In this example we want to find the biaxial strain in the (0001) plane at which the minimum direct gap of PtSnSeS3 (P3m1) comes to 1.181 eV, within 0.009 eV. We answer this with calculations using PBE+D3(BJ) in VASP. Only -0.8, 0, +0.8 and +1.6 % are available as settings for the runs, and any answer must be chosen from among them.

Our first calculation, at 0 %, yields 1.246 eV. So far the result is too high. With only one point we do not know which way the setting should move, so a second run at +1.6 % follows, giving 1.121 eV. A linear estimate from the last two runs points to roughly +0.83 %. The nearest setting we can use is +0.8 %, which gives 1.183 eV. This is close enough to 1.181 eV to count as a match, so no further runs are needed. In total we made three runs.